# Search over biaxial strain in the (001) plane for a given density of Si3Ge2SnC2 (Pmm2)

The aim of this series of runs is to find the biaxial strain in the (001) plane at which the density of Si3Ge2SnC2 (Pmm2) reaches 4.509 g/cm³, within 0.008 g/cm³. Each run is a PBEsol calculation in GPAW. Because runs are possible only at 0, +1, +2 and +3 %, any setting outside this list lies beyond what the data set can address.

The first run, at +2 %, gives 4.558 g/cm³. The result up to here was too high. Given that stretching a crystal usually lowers its density, the appropriate next setting was +3 %, and it gave 4.507 g/cm³. The result falls within the tolerance around the target 4.509 g/cm³, which ended the search after two runs.